Which of 10 crystals that contain manganese reaches a density of 6.3 g/cm³, within 0.2 g/cm³? To answer this, the density is calculated with PBE in SIESTA, one candidate after another. For all candidates the mean atomic mass is known in advance, as the following table shows.

| candidate | structure | mean atomic mass (u) |
|---|---|---|
| MnPtF6 | R-3 | 45.5 |
| Na2MnZnO4 | P-6m2 | 28.8 |
| MnWO4 | Cmmm | 50.5 |
| Mn2ZnAg | P4/mmm | 70.8 |
| Cs2MnS2 | Ibam | 77.0 |
| MnTe | NiAs type | 91.3 |
| Na2MnCl4 | Pbam | 34.7 |
| KMnSb | P4/nmm | 71.9 |
| KMnS2 | C2/c | 39.5 |
| MnAg | CsCl type | 81.4 |

For crystals that contain manganese, earlier results indicate that a higher mean atomic mass mostly comes with a higher density. This relation is used to direct the search.

For the first candidate, KMnSb, the result is 4.1 g/cm³. The result lies below the target, so the next candidate should have a higher mean atomic mass. This is MnTe, whose mean atomic mass is 91.3 u, and it yields 6.2 g/cm³. With this result, the crystal in question is identified as the one that was sought, after two runs in total.